**A target ionisation energy among films that contain lithium**

Below, 10 films that contain lithium are examined one at a time until one has an ionisation energy within 0.1 eV of 2.2 eV. Each ionisation energy is calculated with HSE03 in VASP. Before these calculations, all structures had been relaxed with PBE.

We already have the band gap of every candidate from earlier calculations. These values are:

\begin{tabular}{lrrr}
\hline
candidate & crystal structure & film & band gap (eV) \\
\hline
Li3AgBrCl3(100) & I4mm & 10.3 Å & 3.937 \\
Li4Cu2Te3(111) & – & 11 Å, Cu at the surface & 1.840 \\
LiCuHBr(11-20) & R3m & 7.5 Å & 3.659 \\
Li4In2Te3(111) & – & 11 Å, In at the surface & 2.044 \\
Li2Te(111) & – & 11 Å, Li at the surface & 3.400 \\
Li3As(110) & Fm-3m & 6.5 Å & 1.154 \\
Li3Bi(0001) & – & 8 Å, Li at the surface & 1.281 \\
Na2Li4Te3(111) & – & 11 Å, Na at the surface & 1.999 \\
Li2S(111) & antifluorite & 13.2 Å & 4.200 \\
NaLi2Bi(0001) & – & 8 Å, Na at the surface & 0.354 \\
\hline
\end{tabular}

Earlier results for films that contain lithium show that those with a larger band gap mostly have a higher ionisation energy. This guides the choice of the next candidate.

For the first candidate, Li3As(110), the ionisation energy comes out as 4.5 eV. The value is too high, which points to a smaller band gap. The next choice, NaLi2Bi(0001) at 0.354 eV, yields 2.1 eV. This is the crystal we were looking for, and the search ends here.